Runs with SevenNet-l3i5+D3(BJ) in SevenNet were carried out on In2SiGeO7 (Cm) to find the strain along [100] under uniaxial stress that gives a uniaxial stress of -1.103 GPa, within 0.100 GPa. Calculations can be carried out only at the following settings: -1.5, -0.75, +0.75 and +1.5 %.

A first run was made at -1.5 %, giving -1.468 GPa. It is known that more stretching needs more tensile stress. As the current value is too low, +0.75 % is chosen for the next run, and a value of 0.850 GPa is obtained. Since the target falls between the values at -1.5 % and +0.75 %, a run at -0.75 %, between the two, was made and gave -0.773 GPa. The search is concluded without a suitable setting being found. The target, -1.103 GPa, falls between the results for -1.5 % and -0.75 %, but both lie outside the tolerance. The best result is -0.773 GPa, obtained with -0.75 %, and the target would be reached at about -1.11 % by linear interpolation.

The table below lists every run described above, in chronological order.

| strain (%) | uniaxial stress (GPa) |
|---|---|
| -1.5 | -1.468 |
| 0.75 | 0.850 |
| -0.75 | -0.773 |